Adjusting the band gap of La2TeS2 (I4/mmm) by pressure

For La2TeS2 (I4/mmm), the task is to locate the pressure that gives a band gap of 1.69 eV, with a tolerance of 0.02 eV. The runs are done with HSE06@PBE in GPAW. Before these calculations, the structures were relaxed with a different method, PBEsol. Runs exist for 0, 2, 4 and 6 GPa and for no other settings, so the question has to be answered on this grid.

The first run, at 0 GPa, gives 2.02 eV.

Since the first run, made at the end of the range, gave a value that was too high, every setting that could lower it lies on the same side. We take 4 GPa next and find 1.80 eV.

The linear estimate from the last two runs is about 6.0 GPa. The nearest available setting is 6 GPa, and there the value is 1.69 eV.

This result is close enough to the target of 1.69 eV, and the search stops after three runs.